What share of Ta replaced by Nb gives TaC (rock salt) the volume per atom we are after

The aim here is to find the share of Ta replaced by Nb at which TaC (rock salt) has a volume per atom of 11.236 Å³, give or take 0.020 Å³, using calculations with PET-MAD-S 1.6 in UPET. Only certain settings are open to the calculations here, namely 0, 25, 50, 75 and 100 %.

At 50 %, the starting point, the result is 11.201 Å³. This is below the target, but one run alone cannot say in which direction to move. A second run at 0 % gives 11.096 Å³. The linear estimate from the two latest runs is about 67 %. Running at 75 %, the nearest possible setting, gives 11.282 Å³. The search ends without a match. The target of 11.236 Å³ lies between the results for 50 % and 75 %, which are neighbouring settings, but neither comes within the tolerance. The closer of the two is 50 %, at 11.201 Å³, and a straight line between the two results would reach the target at about 61 %.